Among 10 crystals that contain tellurium, the one with a shear modulus of 13.2 GPa, within 0.6 GPa, is sought. The shear modulus is calculated with PET-MAD-S 1.6 in UPET for one candidate at a time. For each candidate, the volume per atom obtained in earlier calculations is shown below.

| candidate | structure | volume per atom (Å³) |
|---|---|---|
| MgHgTeSe | R3m | 31.115 |
| Zn4TeSe3 | Amm2 | 24.150 |
| PdPtTe4 | P2_1/c | 24.998 |
| GaTe | rock salt | 25.171 |
| Cu2HgGeTe4 | Ama2 | 29.040 |
| Cd6TeSe4S | Cm | 29.211 |
| GeTe | R3m | 27.849 |
| LiSbTe2 | R-3m | 28.282 |
| Zr4Te3SeS4 | R3m | 27.865 |
| Zn3Be2Te4Se | Imm2 | 24.927 |

Earlier results for crystals that contain tellurium show that those with a larger volume per atom mostly have a lower shear modulus. This is used to guide the choice of candidates.

1. The search starts with Zn4TeSe3, which gives 28.1 GPa.
2. The last result exceeds the target. A candidate with a larger volume per atom is therefore calculated: Cu2HgGeTe4 (29.040 Å³), which yields 15.5 GPa.
3. A linear estimate from the last two results places the target near a volume per atom of 29.933 Å³. The closest remaining candidate is Cd6TeSe4S, at 29.211 Å³, which yields 13.4 GPa.

The target is thereby met within the tolerance, and this crystal is taken as the one looked for.